## On the biaxial strain in the (001) plane required for a given density of Ti2CdPb (Pmmm)

For Ti2CdPb (Pmmm), the biaxial strain in the (001) plane is sought at which the density comes to 9.240 g/cm³, within 0.010 g/cm³. Each run is a calculation with PET-OMAD-S in UPET. The set of settings at which calculations were possible is limited to -1.5, -0.75, 0, +0.75 and +1.5 %.

The search begins at 0 %, where the value obtained is 9.098 g/cm³. Given that the present result is too low, and given that stretching a crystal usually lowers its density, the appropriate next setting is -0.75 %. It gives 9.174 g/cm³. A linear estimate from the last two runs places the target near -1.40 %. The closest setting that can be used is -1.5 %, and there the value is 9.243 g/cm³. This value meets the target of 9.240 g/cm³ within the tolerance, so no further runs are required.